**Screening crystals that contain germanium for a target minimum direct gap**

Using VASP 6.6.1 with r2SCAN+rVV10, we screen 15 crystals that contain germanium one by one for a minimum direct gap of 2.624 eV within 0.100 eV.

For guidance, the mean atomic mass of each candidate is listed:

<table>
<tr><th>candidate</th><th>mean atomic mass (u)</th></tr>
<tr><td>GeSnPb2F8 (P4mm)</td><td>63</td></tr>
<tr><td>GeO2 (Pbcn)</td><td>35</td></tr>
<tr><td>Ge3Sn5O8 (Cm)</td><td>59</td></tr>
<tr><td>Zr3Ge3N8 (R3)</td><td>43</td></tr>
<tr><td>GeSnSeS (P2_1/m)</td><td>76</td></tr>
<tr><td>Si11Ge3 (Imm2)</td><td>38</td></tr>
<tr><td>PdGeO3 (C2/m)</td><td>45</td></tr>
<tr><td>CsGeCl3 (R3m)</td><td>62</td></tr>
<tr><td>SiGe5 (P3m1)</td><td>65</td></tr>
<tr><td>Y2Ge2Te5 (P-3m1)</td><td>107</td></tr>
<tr><td>CdGeO2 (P4/nmm)</td><td>54</td></tr>
<tr><td>Ge2N2O (Imm2)</td><td>38</td></tr>
<tr><td>WGeO4 (P2/c)</td><td>53</td></tr>
<tr><td>GeSnTe2 (Cm)</td><td>112</td></tr>
<tr><td>GeBiSb3Te7 (P3m1)</td><td>128</td></tr>
</table>

For crystals that contain germanium, earlier results link a higher mean atomic mass mostly to a smaller minimum direct gap. This guides the selection.

GeSnSeS is tried first, with a minimum direct gap of 1.149 eV. Too low. A lower mean atomic mass is needed, so Si11Ge3 (mean atomic mass 38 u) is calculated, giving 0.628 eV. The result of Si11Ge3 moved away from the target, against the rule of thumb, so the mean atomic mass is not all that counts. The search continues. To raise the result, the next candidate has a lower mean atomic mass: GeO2 at 35 u, yielding 2.644 eV. This is the crystal sought, found after three runs.